Change in volume per atom screening across point defects in crystals that contain oxygen

Among 11 point defects in crystals that contain oxygen, a crystal with a change in volume per atom of -1.4 % ± 0.2 % is sought. Candidates are calculated one by one with B3LYP in the unnamed plane-wave code. The distance to the site's neighbours of each candidate, known from earlier calculations, is listed below.

```
candidate  crystal structure                      defect  mean distance to neighbours (Å)
In2Ge2O7               Fd-3m  Si-doped, cell of 44 atoms                             1.81
SrTiO3                I4/mcm  Se-doped, cell of 40 atoms                             2.37
MgGeO3                   R-3  Au-doped, cell of 40 atoms                             2.29
SrSc2O4                 Cmcm  Lu-doped, cell of 42 atoms                             2.24
TiO2                    Pnma   W-doped, cell of 24 atoms                             2.02
SnO2                    Pa-3  Ge-doped, cell of 48 atoms                             1.97
Sr2GeO4                 Ama2  Ba-doped, cell of 28 atoms                             2.57
Ca3SnO                 Pm-3m  Ge-doped, cell of 40 atoms                             3.39
Ca3SiO                  Imma                     12.5% S                             2.62
GaInO3              P6_3/mmc                    12.5% Al                             1.89
Al4Bi2O9                Pbam   S-doped, cell of 30 atoms                             2.32
```

For point defects in crystals that contain oxygen, earlier results indicate that the change in volume per atom is mostly larger when the distance to the site's neighbours is larger. This is used to select candidates.

1. W-doped TiO2 is taken first. Result: 1.7 %.
2. Since the result exceeds the target, the search turns to Si-doped In2Ge2O7, whose distance to the site's neighbours is smaller, at 1.81 Å. Its result is -1.2 %.

Si-doped In2Ge2O7 meets the target with -1.2 %, after two runs.